Goal: find the share of Zn replaced by Mg at which the lattice parameter a of ZnO (zinc blende) reaches 4.5538 Å, within 0.0006 Å. Calculated with PET-MAD-S 1.6 in UPET 0.3.1. The available settings are 0, 25, 50, 75 and 100 %. Nothing in between can be run.

Initial setting 75 %. Got 4.5568 Å. Value too high so far. Direction unknown, so tried 100 %. Got 4.5666 Å.

Direction was wrong. Other side, 25 %, gives 4.5536 Å. Close enough to 4.5538 Å. Search done after three runs. Interpolated: 4.5538 Å exactly at about 28.1 %.